## Share of Te replaced by S as a means to set the bulk modulus of CdTe (zinc blende)

At which share of Te replaced by S does the bulk modulus of CdTe (zinc blende) reach 35.55 GPa, within 0.70 GPa? We answer this with PET-OMat-S calculations in UPET. The accessible settings are restricted to 0, 25, 50, 75 and 100 %.

A first calculation at 75 % yields 47.18 GPa.
A second point is needed, as the value is too high and its trend unknown. At 50 %, it is 42.83 GPa.
From a straight line through the last two points, the target lies near 8 %. The run at 0 %, closest to it, yields 34.25 GPa.
Since the results at 0 % and 50 % enclose the target, we calculate at 25 % and obtain 37.85 GPa.
The neighbouring settings 0 % and 25 % bracket the target of 35.55 GPa, but neither result is within tolerance. The closest is 0 %, with 34.25 GPa. Linear interpolation between the two reaches the target at about 9 %.